Among 10 sheets that contain tungsten, I looked for one with an electron affinity of 3.87 eV (within 0.02 eV), calculating candidates one by one with PBE+D3(BJ) in VASP. From earlier calculations, the mean nearest-neighbour distance is already available for all candidates:

| candidate | form | mean nearest-neighbour distance (Å) |
|---|---|---|
| Au2WS4 | single layer | 2.332 |
| WS3 | 3 layers | 2.202 |
| W3MoS8 | single layer | 2.408 |
| WMoTe4 | 2 layers | 2.740 |
| W2MoSe2S4 | single layer | 2.433 |
| W2SeS3 | 2 layers | 2.428 |
| WMoSe4 | 2 layers | 2.533 |
| WTeS | single layer | 2.507 |
| Cu2WS4 | 2 layers | 2.261 |
| WSe2 | turned 180°, Se over Se | 2.538 |

For sheets that contain tungsten, previous results indicate that the mean nearest-neighbour distance and the electron affinity tend to move in opposite directions: where the mean nearest-neighbour distance is larger, the electron affinity is mostly smaller. This informs the order of candidates.

1. The calculation for WMoTe4, the first candidate, gives 3.73 eV.
2. Too low, so WSe2 was next, as its mean nearest-neighbour distance of 2.538 Å is smaller. The result was 3.59 eV.
3. This result for WSe2 runs against the expected trend, so the mean nearest-neighbour distance cannot be relied on entirely. Since the result is below the target, I chose a crystal with a smaller mean nearest-neighbour distance, namely W2MoSe2S4 (2.433 Å), which gave 3.75 eV.
4. A linear estimate from the last two results points to a mean nearest-neighbour distance near 2.354 Å. The closest remaining candidate is Au2WS4, at 2.332 Å, which gives 3.91 eV.
5. Draw a straight line through the last two points. It reaches the target at a mean nearest-neighbour distance of roughly 2.357 Å. W3MoS8, at 2.408 Å, is the closest match left. It gives 3.88 eV.

With this result, the crystal sought has been found, after five runs.